We searched for the biaxial strain in the (0001) plane that gave MgSiAsP (R3m) a strain normal to the plane of 0.671 %, within 0.100 %. The calculations used LAK in VASP. Runs were possible only at -3, -1.5, +1.5 and +3 %.

A first run at +3 % came out at -1.409 %. A crystal that is stretched in a plane usually gets thinner across it. The value so far was too low, so this fixed the side to search. We ran +1.5 % and obtained -0.717 %. We drew a straight line through the last two results. It hit the target near -1.5 %. We ran the closest setting, -1.5 %, and got 0.727 %. That fell within the tolerance. No further run was needed.